**Finding the pressure at which TaVO5 (I4mm) reaches a given band gap**

For TaVO5 (I4mm), a band gap of 0.22 eV is wanted, with a tolerance of 0.01 eV. The pressure is changed from run to run, and the band gap is calculated each time with PBE in VASP. Calculations can be run only at the following settings: 0, 4, 8 and 12 GPa.

A value of 0.34 eV is found in the first run, which is made at 12 GPa. A value that is too high was found at the first setting, which lies at the edge of the available range. All remaining candidates are on one side of it. 4 GPa is therefore chosen, and the result is 0.22 eV. The required accuracy has been reached, and the search is finished with two runs.